At which pressure does the mean nearest-neighbour distance of Co2PI (P-6m2) reach 2.417 Å, within 0.004 Å? PBE calculations in VASP answer this. Runs are possible at 0, 5, 10 and 15 GPa, and at no other setting.

We start at 10 GPa and obtain 2.362 Å. The current result is too low. We use the fact that pressure usually brings the atoms closer together and choose 0 GPa as the next setting. This run gives 2.419 Å. With this run the target 2.417 Å is met within the tolerance. The search is complete after two runs. An interpolation between the runs gives about 0.35 GPa for exactly 2.417 Å.